**Which of the crystals of four elements has the wanted effective hole mass**

Question: which of 10 crystals of four elements has an effective hole mass of 2.1 mₑ, within 0.1 mₑ? Method: PBE in CP2K 2026.2, one candidate per run. Before these calculations, each structure had been relaxed with PBEsol. The minimum direct gaps of the candidates come from earlier calculations. They are as follows.

| candidate | structure | minimum direct gap (eV) |
|---|---|---|
| MgZnSn2O6 | R3 | 2.1 |
| HfSi2SnO8 | P3m1 | 3.0 |
| TaNbAl2O8 | Imm2 | 2.3 |
| YAlIn2N4 | Pm | 1.1 |
| Mg4Zn4Se3S5 | R3m | 1.8 |
| Ba2ScTaO6 | P4/mmm | 1.3 |
| HfTi2SiO8 | Pmm2 | 2.1 |
| Li2TaNbO6 | Amm2 | 3.4 |
| Mg4ZnCdAs4 | Pm | 0.5 |
| Li2TaNbS6 | R3 | 1.2 |

Among crystals of four elements, those with a larger minimum direct gap mostly have a larger effective hole mass. The search uses this as a guide.

TaNbAl2O8 is calculated first. It gives 1.8 mₑ. Too low. HfSi2SnO8 is chosen next for its larger minimum direct gap of 3.0 eV. The result is 2.1 mₑ. The crystal meets the target. No further candidates are needed.